### Share of Ge replaced by C and the volume per atom of Si4Ge3Sn (P3m1)

At which share of Ge replaced by C does the volume per atom of Si4Ge3Sn (P3m1) reach 17.7 Å³, within 0.5 Å³? Calculations with GFN1-xTB in tblite 0.8.0 answer this question. Runs are restricted to 0, 33.3, 66.7, 83.3 and 100 %, and no intermediate settings can be computed.

Starting at 33.3 %, the calculation yields 20.4 Å³. This is above the target, and one run does not show which way to go, so a second run is made at 0 %. It gives 23.9 Å³. The last two runs, joined by a straight line, point to about 59 %. Taking the nearest setting, 66.7 %, gives 17.4 Å³. Since the result falls within the tolerance of the target, the search ends.